Target: maximum atomic spin moment of MnSe (NiAs type) at 2.804 μB ± 0.080 μB. Variable: pressure. Method PBEsol, program FLEUR. Runs are available only at 0, 4, 8 and 16 GPa.

First run at 0 GPa gives 3.539 μB. Result of the first run is above the target. That run already sat at the limit of the range, so the search can only move one way. 4 GPa gives 3.157 μB.

From a linear fit to the last two runs, target near 7.7 GPa. Closest setting 8 GPa gives 2.819 μB. That meets the tolerance. No further runs needed.